# TiTaN2 (Imm2): setting the Fermi velocity by biaxial strain in the (010) plane

Using SIESTA 5.4.2 with PBEsol, we look for the biaxial strain in the (010) plane at which the Fermi velocity of TiTaN2 (Imm2) comes to 2.49 ×10⁵ m/s, to within 0.01 ×10⁵ m/s. Sampling is restricted to 0, +1, +2 and +3 %, with nothing in between.

A first calculation at 0 % returns 2.54 ×10⁵ m/s.

Too high: that was the outcome of the first run, made at the end of the available range. With the search now confined to one side, +2 % is tried next and gives 2.46 ×10⁵ m/s.

By a linear estimate, the target lies at about +1.2 %. Running at the nearest setting, +1 %, yields 2.49 ×10⁵ m/s.

This falls within the tolerance, so the search for 2.49 ×10⁵ m/s ends with three runs.